A crystal with a maximum zone-centre phonon frequency without LO shift of 631.71 cm⁻¹, within 20.00 cm⁻¹, was searched for among 11 crystals that contain bromine. To this end, the maximum zone-centre phonon frequency without LO shift was computed with VASP 6.6.1, using PBE+D3(BJ), for one candidate at a time. For each candidate, the bulk modulus obtained in earlier calculations is summarized in the table below.

```
candidate,bulk modulus (GPa)
MoAsBr (R3m),57.25
Ca2H2BrCl (P4mm),37.13
Zn2PBr (R3m),36.86
BiSbBr6 (R3),11.19
Zr2BrN2Cl (Pmm2),41.06
Mg2BrCl3 (P3m1),21.89
ZrBrN (Pmmn),40.15
Mg2PBr (R3m),31.98
BiBr3 (C2/m),10.66
TiPBr (Pmmn),35.18
CdGeBr6 (R3),14.23
```

Earlier results for crystals that contain bromine show that those with a higher bulk modulus mostly have a higher maximum zone-centre phonon frequency without LO shift. This trend was used to guide the choice of candidates.

The first candidate was TiPBr, for which a maximum zone-centre phonon frequency without LO shift of 372.07 cm⁻¹ was obtained. The value being below the target, the next candidate was Zr2BrN2Cl, which has a higher bulk modulus (41.06 GPa). It gave 645.23 cm⁻¹. This crystal matches the target of 631.71 cm⁻¹ within the tolerance and was accordingly taken as the result of the search.